Exercise: which of 10 crystals that contain nitrogen has an effective hole mass of 0.46 mₑ, within 0.01 mₑ? The effective hole mass is calculated one candidate at a time with WC in FLEUR MaX-R8.1. Structural relaxation was carried out separately, with PBEsol, prior to these calculations. The minimum direct gap of each candidate is known from earlier calculations and is listed below.

| candidate | structure | minimum direct gap (eV) |
|---|---|---|
| Sc3Ga2N5 | R-3m | 1.550 |
| AlB2PN2 | I-4m2 | 1.133 |
| ScGaInN3 | P3m1 | 1.749 |
| ScInN2 | C2/m | 1.196 |
| Sc4GaN5 | I4/m | 1.334 |
| YScGa2N4 | R-3m | 1.830 |
| YAlN2 | R-3m | 2.031 |
| Sc3Al2N5 | R-3m | 1.457 |
| YGaN2 | R-3m | 1.911 |
| YInN2 | R-3m | 1.911 |

In earlier results for crystals that contain nitrogen, crystals with a larger minimum direct gap mostly have a larger effective hole mass. This rule, which applies to crystals that contain nitrogen, directs the search.

The first run concerns Sc4GaN5 and gives 0.39 mₑ. The result is below target, so a larger minimum direct gap is called for. Sc3Ga2N5 has 1.550 eV and comes out at 0.64 mₑ. A straight line through the last two results puts the target at a minimum direct gap of about 1.394 eV. Of the remaining candidates, Sc3Al2N5 comes nearest (1.457 eV). It gives 0.46 mₑ. The condition is satisfied, and the search is complete after three runs.